We run UPET with PET-OMAD-S on TiC (rock salt) and change the share of Ti replaced by Nb until the transverse speed of sound lands on 4.596 km/s, within 0.070 km/s. The runs are limited to 0, 25, 50, 75 and 100 %, and nothing in between.

We start at 0 % and get 5.593 km/s. Starting at an end of the range, we get a value that is too high. That leaves one direction to search in. 25 % comes next and gives 5.314 km/s.

Fitting a straight line to the last two results, we land at roughly 89 %. The closest setting is 100 %, and there we get 4.118 km/s. The linear estimate from the last two runs puts the target at about 70 %. So we go to 75 %, the nearest setting we have, which gives 4.578 km/s. Close enough: the result sits within the tolerance, so the search ends here.